Which of 12 crystals of space group P-4m2 that contain chlorine has a band gap of 1.84 eV, to within 0.10 eV? The band gap is calculated for one candidate after another with PBE+D3(BJ) in VASP 6.6.1.

Listed here is volume per atom for the candidates, as found in earlier calculations.

```
candidate,volume per atom (Å³)
LiAlCl4,19.651
MgHgCl4,26.992
CuHgCl4,25.561
CaHgCl4,25.742
MgCl2,26.163
CdCl2,28.410
CdHgCl4,26.295
ZnHgCl4,26.371
CuAgCl2,19.466
HgICl,33.967
ZnCuCl4,23.359
BeCuCl4,20.705
```

Guiding the choice is a rule from earlier results for crystals of space group P-4m2 that contain chlorine: a larger volume per atom mostly comes with a larger band gap.

The first candidate is MgHgCl4, with a band gap of 2.41 eV. Since the result is too high, CuHgCl4 is chosen next for its smaller volume per atom of 25.561 Å³, and it gives 0.00 eV. Next, ZnHgCl4 is chosen, since its volume per atom of 26.371 Å³ lies nearest to the 26.654 Å³ given by a straight line through the last two results. It gives 2.27 eV. Since the result is above the target, CaHgCl4 is chosen next for its smaller volume per atom of 25.742 Å³. Its result is 1.43 eV. Too low. Next is CdHgCl4, whose volume per atom of 26.295 Å³ is larger, with a result of 1.89 eV. Here the result is within the tolerance around the target 1.84 eV, so this is the crystal sought.